We search 12 crystals of space group Cm for a formation energy of −3.1601 eV/atom, allowing a tolerance of 0.1000 eV/atom. Each candidate is treated individually with VASP at the PBEsol level. Earlier calculations provide the volume per atom for every candidate, as summarised in the following table.

```
candidate     volume per atom (Å³)
Ba3Al2SnO8                  13.608
TiAlIn2SbAs3                26.558
ZnCd3SeS3                   24.131
LiInMoO4                    17.902
BaSr3Cu4O8                  14.627
Si7Ge5                      21.070
Zr2Ti2SeS7                  20.974
Ga6SbAsP4                   21.725
SrHfTa2O8                   13.493
Mg2SeS                      24.258
MgZn4CdTe6                  29.840
MnZnCd2Te4                  31.539
```

For crystals of space group Cm, prior data suggest that the volume per atom and the formation energy rise together: a larger volume per atom mostly coincides with a higher formation energy. This relation is used to guide the search.

The first candidate is Mg2SeS, with a calculated formation energy of −1.3139 eV/atom.

The result being too high, the search proceeds to SrHfTa2O8, whose volume per atom of 13.493 Å³ is smaller. It returns −3.1128 eV/atom.

With this result, the desired crystal has been found after two runs in total.